The question considered here is the pressure at which Li2Se (antifluorite) attains a mean nearest-neighbour distance of 2.570 Å, with a tolerance of 0.009 Å. Calculations with PBEsol, carried out in SIESTA, are used to answer it. Calculations are available only at 0, 2, 4, 6 and 8 GPa.

Starting at 0 GPa, the calculation gives 2.590 Å. Because pressure usually brings the atoms closer together, a value that is too high points to 2 GPa as the next setting. This run gives 2.547 Å. The target of 2.570 Å lies between the results for 0 GPa and 2 GPa, which are neighbouring settings, but neither result is within the tolerance. The closer of the two is 0 GPa, with 2.590 Å. Linear interpolation between the two results reaches the target at about 0.9 GPa.